# Screening films that contain calcium by electron affinity

There are 13 candidates, all films that contain calcium. The goal is an electron affinity of 1.451 eV, with a tolerance of 0.090 eV. Calculations use PBE in GPAW, one crystal at a time. Known values of the band gap, from earlier calculations, are as follows:

| candidate | crystal structure | film | band gap (eV) |
|---|---|---|---|
| CaC2(001) | Cmcm | 9.5 Å | 0.18 |
| Ca2TeSe(11-20) | R-3m | 6.5 Å | 1.08 |
| CaPbO2(100) | Pmma | 9.8 Å | 1.25 |
| CaPbB4C4(100) | I422 | 8.1 Å | 0.49 |
| CaHfPN(11-20) | R3m | 7.0 Å | 0.92 |
| CaF2(111) | fluorite | 9.6 Å | 6.58 |
| SrCa2BiP(110) | P4/mmm | 12.3 Å | 0.21 |
| CaCN2(11-20) | R-3m | 7.4 Å | 2.98 |
| CaIF(11-20) | P6_3/mmc | 8.3 Å | 3.61 |
| SrCaTe2(001) | – | 13 Å, Ca at the surface | 1.91 |
| CaZn2Sb2(10-11) | P-3m1 | 6.9 Å | 0.59 |
| CaSc2CO2(100) | I4/mmm | 3.9 Å | 0.51 |
| SrCa2F6(110) | Immm | 13.0 Å | 6.48 |

Earlier results cover films that contain calcium. In these, the electron affinity is mostly smaller where the band gap is larger. The search uses this as a guide.

CaPbO2(100) is calculated first. It gives 2.128 eV. That is too high. The next candidate has a larger band gap: CaCN2(11-20), at 2.98 eV. It gives 1.673 eV. By a linear estimate, the target lies near a band gap of 3.82 eV. The next candidate is CaIF(11-20) (3.61 eV), the closest left. It gives 2.194 eV. The result for CaIF(11-20) moved away from the target. This goes against the rule of thumb. The band gap alone does not decide the outcome. Since the result exceeds the target, the next choice is SrCa2F6(110), whose band gap of 6.48 eV is larger. It yields 1.369 eV. This is the crystal sought. The search ends after four runs.